Search among 12 crystals with the zinc-blende structure for one with a Young's modulus of 123 GPa, with a tolerance of 10 GPa. The Young's modulus of each candidate is calculated in turn, with MACE-MPA-0 in MACE 0.3.16. From earlier runs, the mean nearest-neighbour distance of each candidate is as follows.

| candidate | mean nearest-neighbour distance (Å) |
|---|---|
| BN | 1.5741 |
| HgSe | 2.7236 |
| GeC | 2.0023 |
| GePb | 2.7537 |
| CdO | 2.2302 |
| BSb | 2.2955 |
| ScN | 2.1228 |
| HfC | 2.1820 |
| CdS | 2.5755 |
| GaN | 1.9649 |
| AlAs | 2.4762 |
| BeSe | 2.2598 |

Previous data on crystals with the zinc-blende structure link a larger mean nearest-neighbour distance to a lower Young's modulus in most cases, and that steers which candidate comes next.

A first calculation on AlAs returns 93 GPa. With the value too low, BeSe comes next for its smaller mean nearest-neighbour distance of 2.2598 Å, and it gives 119 GPa. Found it. This crystal meets the tolerance after two runs.